The question is which biaxial strain in the (001) plane gives Zn3CdTe4 (Cm) a mean nearest-neighbour distance of 2.631 Å, to within 0.001 Å, and it is answered by PBEsol calculations in VASP. Calculations are available only at -2.25, -1.5, -0.75 and 0 %, so the answer has to be chosen from among these settings.

The first run, at 0 %, gives 2.645 Å. As the value we have is too high, we use the fact that stretching a crystal usually moves its atoms apart to decide where to go next. This points to −0.75 %, for which the calculation gives 2.638 Å.

The linear estimate from the last two runs is about −1.50 %, so the next run is at the nearest available setting, −1.5 %. It gives 2.631 Å. This meets the target of 2.631 Å: at −1.5 % the result is 2.631 Å, after three runs in all.